The question is which of 10 crystals of space group Fm-3m has a mean nearest-neighbour distance of 2.975 Å, within 0.040 Å. I calculated candidates one at a time using PBE in VASP.

This table gives the mean atomic mass of each candidate, known before the search.

| candidate | mean atomic mass (u) |
|---|---|
| Sr2CuWO6 | 51.9 |
| Ag3Mo | 104.9 |
| AlFe6SbN2 | 51.2 |
| Sr2CaWO6 | 49.5 |
| Sr3Cd | 93.8 |
| K2InAuBr6 | 86.9 |
| Ag2SiF6 | 39.8 |
| Rb2PdCl6 | 54.5 |
| ScMn2SbO6 | 37.3 |
| Cd3WS6 | 71.3 |

For crystals of space group Fm-3m, earlier results point to a pattern: a higher mean atomic mass usually comes with a larger mean nearest-neighbour distance. That is what I went by here.

1. For AlFe6SbN2, the first one I calculated, the mean nearest-neighbour distance is 2.087 Å.
2. Too low. I moved to K2InAuBr6, whose mean atomic mass is higher at 86.9 u, and got 2.992 Å.

This is the crystal I was looking for, so the search ends here.